This experiment determines, with AM05 in SIESTA 5.4.2, the biaxial strain in the (0001) plane at which LiGaGe (P6_3mc) has a density within 0.020 g/cm³ of 4.653 g/cm³. No setting other than -2, -1, 0, +1 and +2 % can be used in the runs.

At 0 % the first result is 4.813 g/cm³. At this stage the result is too high, and stretching a crystal usually lowers its density. Setting +1 % is therefore run next. It gives 4.734 g/cm³. On a linear estimate the target lies at about +2.0 %. Of the settings available, +2 % is nearest. It gives 4.656 g/cm³. This meets the target of 4.653 g/cm³ within the tolerance, and the search stops here.